A volume per atom of 14.953 Å³, within 0.030 Å³, is targeted for NiPt3Si4 (Pm) by varying the biaxial strain in the (001) plane. All runs were made in VASP with PBE. Runs can only be performed at the following settings: 0, +1, +2 and +3 %.

The initial run was done at 0 % and yields 14.597 Å³.

The value so far is too low. Since stretching a crystal usually gives it more volume, the next run uses +2 %, which gives 14.894 Å³.

The change was in the right direction but too small, so the next run was made further on, at +3 %. This gives 15.049 Å³.

Neither +2 % nor +3 % gives a result within tolerance, although the target of 14.953 Å³ lies between them and no setting exists in between. The nearer of the two is +2 %, at 14.894 Å³. Interpolating linearly, the target would be reached at about +2.4 %.